Setting the volume per atom of Nb2W3 (Fmmm) by variation of biaxial strain in the (001) plane

Task: find the biaxial strain in the (001) plane at which Nb2W3 (Fmmm) has a volume per atom of 17.3 Å³ (tolerance 0.1 Å³). Calculations are run with PET-MAD-S 1.6 in UPET. No settings other than -3, -1.5, 0, +1.5 and +3 % can be run.

Starting at 0 %, a value of 16.7 Å³ is found. Because stretching a crystal usually gives it more volume, and the value obtained so far is too low, the search was moved to +3 %. This run gave 17.3 Å³. This meets the target of 17.3 Å³ within the tolerance. No further runs were made.